Calculations with LDA in VASP 6.6.1 determine at which thickness of a film with (100) faces the minimum direct gap of SnO2 (rutile) reaches 1.75 eV within 0.02 eV. Structural relaxation was carried out beforehand with PBEsol. Computations were restricted to 4.8, 7.1, 9.5 and 11.9 Å.

The first run, at 11.9 Å, gives 1.48 eV. The first run, at the limit of the available settings, gave too low a value. Only the settings on one side are left, and 7.1 Å is tried next: 1.75 eV. This lies within tolerance, so the search stops after two runs.